Identifying one of the crystals that contain lithium with a specified volume per atom

Target for this search: a volume per atom of 11.909 Å³, within 0.100 Å³, among 11 crystals that contain lithium. The candidates are calculated one by one with rigid-ion Morse in LAMMPS.

For all candidates, the mean atomic mass is available in advance. The values are as follows.

| candidate | structure | mean atomic mass (u) |
|---|---|---|
| Li5AlO4 | Pmmn | 13 |
| Li4SiO4 | Cmcm | 13 |
| Li2SnO3 | Cmc2_1 | 30 |
| LiAlSn2O6 | R3 | 37 |
| Li4Zn2SiGeO8 | Pm | 24 |
| Li6MgO4 | P6_3mc | 12 |
| Li2Al2SiGe3O12 | P1 | 25 |
| Li4Si3GeO10 | P1 | 19 |
| LiAlO2 | P3m1 | 16 |
| Li8SiO6 | P6_3cm | 12 |
| Li2TiCoO4 | C2/m | 23 |

The choice is guided by a trend seen in earlier results for crystals that contain lithium: where the mean atomic mass is higher, the volume per atom is mostly larger as well.

For Li8SiO6, the first candidate, the calculation gave 9.252 Å³.

The value lies below the target. The next calculation was for Li2SnO3, which has a higher mean atomic mass (30 u), and the result was 11.883 Å³.

This identifies the crystal in question, and no further candidates were examined.